## Screening crystals that contain tantalum for a specified density of states near the Fermi level

Sought: one of 14 crystals that contain tantalum with a density of states near the Fermi level of 0.700 states/eV per atom, within 0.040 states/eV per atom. Candidates are calculated one at a time with HISS in the unnamed code. The mean atomic mass of each candidate is already known:

| candidate | structure | mean atomic mass (u) |
|---|---|---|
| TaAlNi2 | Heusler | 81 |
| HfTa2SiC4 | P3m1 | 77 |
| TaSi2 | Fddd | 79 |
| TaNbCN | R3m | 75 |
| TaPd | R-3m | 144 |
| TaNbW2 | Heusler | 160 |
| HfTaSi | Fmmm | 129 |
| TiTaW2 | Heusler | 149 |
| Hf2TaN | Cmmm | 138 |
| Ta2V | I4/mmm | 138 |
| TaNb6 | I4/mmm | 105 |
| HfTaCN | R3m | 96 |
| Ta2Se5 | Cmmm | 108 |
| TaPd | P4/nmm | 144 |

Earlier results for crystals that contain tantalum show that a higher mean atomic mass mostly goes with a higher density of states near the Fermi level. This guides the choice of candidates.

For TiTaW2, the first candidate, the density of states near the Fermi level is 0.952 states/eV per atom. Too high. Next is a crystal with a lower mean atomic mass: Hf2TaN, at 138 u. It gives 0.312 states/eV per atom. The value lies below the target, so TaPd (R-3m) is chosen for its higher mean atomic mass, 144 u. It yields 0.729 states/eV per atom. That is close enough to the target, and this crystal is the one looked for.